Among 16 crystals of space group C2, we look for one with a band gap within 0.2 eV of 6.6 eV. Calculations with HSE06 in VASP are run for one candidate at a time. The geometry of each crystal was taken from a previous relaxation with PBE. We already know the mean atomic mass of each candidate. The values are these:

```
candidate,mean atomic mass (u)
ZnAl2P2I2,62.16
TiGe2O6,32.12
Al3GaBi2Sb2,101.52
NaVP2S7,32.75
HfSi2O6,36.74
Si2CO6,18.24
Al2Cu2Se3S,56.25
Na2BiSbO4,55.09
MgScHfIn5O12,50.69
ZrSnSe2S2,72.00
Al2Au2TeSe3,101.55
NaCrP2S7,32.85
Al2Ag2TeSe3,79.28
Al2Cu2TeSe3,68.20
ScInSi2O7,29.81
YScSi2O7,27.46
```

The choice is guided by earlier results for crystals of space group C2, in which a higher mean atomic mass mostly comes with a smaller band gap. For the first candidate, Al2Au2TeSe3, the calculation gives 1.7 eV. This is too low, so the next candidate should have a lower mean atomic mass: MgScHfIn5O12, with 50.69 u. It gives 3.1 eV. The result is below the target. We therefore turn to a crystal with a lower mean atomic mass, namely Si2CO6 (18.24 u), and obtain 8.1 eV. A linear estimate based on the last two results points to a mean atomic mass of about 27.98 u. We take YScSi2O7, whose mean atomic mass of 27.46 u is closest among those left, and get 6.6 eV. This is the crystal we were looking for, so the search ends here.